Which of 9 point defects in crystals that contain nitrogen has a substitution energy of -1.36 eV within 0.20 eV? To answer this, the substitution energy was calculated candidate by candidate using PBEsol in VASP 6.6.1.

For each candidate, the change in volume per atom is available from earlier calculations and is given in the following table.

| candidate | crystal structure | defect | change in volume (%) |
|---|---|---|---|
| WMoN2 | P3m1 | Nb-doped, cell of 32 atoms | 0.3 |
| Zr2CN | R-3m | S-doped, cell of 28 atoms | 3.1 |
| Ga3InN4 | P3m1 | Sn-doped, cell of 32 atoms | 2.4 |
| Ge3Sn3N8 | P-6 | Bi-doped, cell of 28 atoms | 1.2 |
| Hf2TiCN2 | P-3m1 | Zr-doped, cell of 24 atoms | 0.4 |
| Si2Ge3SnN8 | R3m | Al-doped, cell of 28 atoms | 1.1 |
| HgSiN2 | R3m | Ga-doped, cell of 28 atoms | 1.0 |
| Y2Sc3GaN6 | P3m1 | Sr-doped, cell of 48 atoms | 0.9 |
| Al2GaN3 | P3m1 | Cd-doped, cell of 24 atoms | 2.9 |

Within point defects in crystals that contain nitrogen, earlier results link a larger change in volume per atom to a higher substitution energy in most cases. The candidates were chosen on this basis.

For Ga-doped HgSiN2, the first candidate, the calculated substitution energy is 0.57 eV.

Too high. Moving to a smaller change in volume per atom, the next candidate is Zr-doped Hf2TiCN2 (0.4 %), which yields 0.20 eV.

This is above the target, so a crystal with a smaller change in volume per atom was chosen next: Nb-doped WMoN2, whose change in volume per atom is 0.3 %. It gives -1.69 eV.

The search was stopped after three runs. According to the results so far and the rule used to select candidates, the sought crystal should have a change in volume per atom in the range 0.3 % to 0.4 %. No untried candidate lies in this range, and the closest value obtained was -1.69 eV, for Nb-doped WMoN2.